This section determines the share of Mg replaced by Ca required for MgHgO2 (R-3m) to reach a lattice parameter a of 3.443 Å within 0.020 Å. All runs were performed in the unnamed code at the PBEsol level. Of all conceivable settings, runs are possible only at 0, 33.3, 66.7 and 100 %.

The first setting tested was 33.3 %, giving 3.317 Å. Being below the target, this value calls for a second run to show which way to go. At 100 %, 3.561 Å was obtained. A straight line through the last two runs reaches the target at about 68 %. The nearest available setting, 66.7 %, gave 3.442 Å. The target is thus reached at 66.7 %, with 3.442 Å, after three runs.